A wanted work function within a set of films that contain silicon

Which of these 14 films that contain silicon has a work function of 4.098 eV, within 0.060 eV? We calculate the work function with PBE in Quantum ESPRESSO, one candidate at a time. For each candidate, the mean nearest-neighbour distance is known from previous calculations. We list these values first.

```
candidate         crystal structure                     film  mean nearest-neighbour distance (Å)
HfCo2WSi2(010)               Pmc2_1                    7.1 Å                               2.4000
Si3Sn3S2O10(010)                  –   10 Å, S at the surface                               1.9076
YVSi2(010)                   Pmc2_1                   10.8 Å                               2.5344
WSi2(001)                    I4/mmm                    7.9 Å                               2.5644
Co2NiSi6(100)                I4/mmm                    3.8 Å                               2.2960
NbSi2(0001)                  P6_422                    6.6 Å                               2.5943
CaSi(001)                      Cmcm                    7.8 Å                               2.7461
Co3Ir2Si5(110)                    –  10 Å, Ir at the surface                               2.4108
FeSi2(111)                 fluorite                    9.3 Å                               2.3003
CaCu2Si2(100)                I4/mmm                    8.1 Å                               2.4938
TiSi(010)                      Cmmm                   10.5 Å                               2.6331
MoSiGe(110)                    I4mm                    4.6 Å                               2.5301
Zr3Ru2WSi3(010)                Amm2                   11.9 Å                               2.5757
MoSi2(001)                   I4/mmm                   15.7 Å                               2.5716
```

The search is guided by a trend seen in earlier results for films that contain silicon, where a larger mean nearest-neighbour distance mostly goes with a smaller work function. Our first calculation is for TiSi(010), with a result of 3.654 eV. That is too low, so we turn to a crystal with a smaller mean nearest-neighbour distance: CaCu2Si2(100), with 2.4938 Å. It gives 4.104 eV. This result agrees with 4.098 eV within the tolerance, and the search ends with this crystal after two runs.